The aim is to find, among 12 crystals of three elements, a crystal whose mean nearest-neighbour distance is within 0.030 Å of 2.769 Å. Each candidate is calculated in turn with PBE in VASP 6.6.1.

The table gives the known mean atomic mass of each candidate.

| candidate | structure | mean atomic mass (u) |
|---|---|---|
| InCu2Au | F-43m | 110 |
| CaMnN2 | P6_3/mmc | 31 |
| Ga3AlN4 | Pm-3m | 37 |
| ZrHfSi2 | Pmc2_1 | 81 |
| Mg4CdO5 | Cm | 29 |
| Al7Co4Rh | Pmmm | 44 |
| In3Cu5O4 | C2/m | 61 |
| Zr3Hf2S10 | I4/mmm | 63 |
| LuGa5Co | P4/mmm | 83 |
| MgTaO3 | cubic perovskite | 51 |
| NaHgCl2 | P4/mmm | 74 |
| NaInO | P4/mmm | 51 |

The choice uses the trend found earlier for crystals of three elements: a higher mean atomic mass mostly comes with a larger mean nearest-neighbour distance.

The first candidate, CaMnN2, gives 2.147 Å.

Too low. The next candidate has a higher mean atomic mass: ZrHfSi2, at 81 u, gives 2.600 Å.

A higher mean atomic mass should raise the result, so LuGa5Co (83 u) is calculated next, giving 2.606 Å.

Being too low, the result calls for a higher mean atomic mass. InCu2Au, with 110 u, gives 2.758 Å.

It is thus the crystal sought, identified after four runs.